This entry documents a search among 14 films that contain silicon for a work function of 3.72 eV (tolerance 0.05 eV), evaluating candidates individually with PBE in Quantum ESPRESSO 7.5.

The table below lists, for each candidate, the mean nearest-neighbour distance obtained in earlier calculations.

```
candidate        crystal structure                     film  mean nearest-neighbour distance (Å)
Ca4AgAuSi2(010)                  –   8 Å, Au at the surface                                 2.79
Mg6SiGe2(100)                 Immm                    6.8 Å                                 2.73
Pt2Si3(0001)              P6_3/mmc                    6.0 Å                                 2.42
Co2NiSi6(101)               I4/mmm                    7.4 Å                                 2.30
NiPdSiGe(010)               Pmc2_1                   18.2 Å                                 2.37
ZrTiSi2(010)                Pmc2_1                   15.5 Å                                 2.53
LaPd2Si2(100)               I4/mmm                    6.5 Å                                 2.58
ZrPtSi(001)                   Pnma                    7.6 Å                                 2.57
TiNiSi(100)                   Pnma                    6.2 Å                                 2.36
TaIrSi2(100)                Pmn2_1                    6.2 Å                                 2.46
CoSi2(111)                       –  12 Å, Si at the surface                                 2.30
Rh3SiGe2(100)                    –   9 Å, Si at the surface                                 2.42
Hf2SiPb(100)                Pmn2_1                    5.9 Å                                 2.77
NiPtSiGe(010)               P2_1/m                    3.6 Å                                 2.29
```

The choice of candidate is guided by earlier results for films that contain silicon: where the mean nearest-neighbour distance is larger, the work function is mostly smaller.

1. The first candidate is NiPtSiGe(010), with a work function of 4.49 eV.
2. The value is above the target. Next comes a crystal with a larger mean nearest-neighbour distance: ZrTiSi2(010), at 2.53 Å. Its result is 3.74 eV.

With this result the target of 3.72 eV is met within the tolerance, and this crystal is therefore the answer.